Matching a wanted volume per atom for AlGaO3 (Cm) by adjusting the biaxial strain in the (001) plane

Target: a volume per atom of 10.22 Å³ for AlGaO3 (Cm), give or take 0.01 Å³. The setting to find is the biaxial strain in the (001) plane. Calculations are done with SevenNet-l3i5 in SevenNet. The available settings are -0.5, 0, +0.5 and +1 %. There are no runs at any other setting.

We start at +0.5 %. That gives 10.37 Å³.

The value so far is too high. Since stretching a crystal usually gives it more volume, the next setting to try is 0 %, on the side that this points to. It gives 10.30 Å³.

A linear estimate from the last two runs gives about -0.57 %. The closest available setting is -0.5 %, and it gives 10.22 Å³.

That is close enough to 10.22 Å³, within the tolerance, so the search ends after three runs.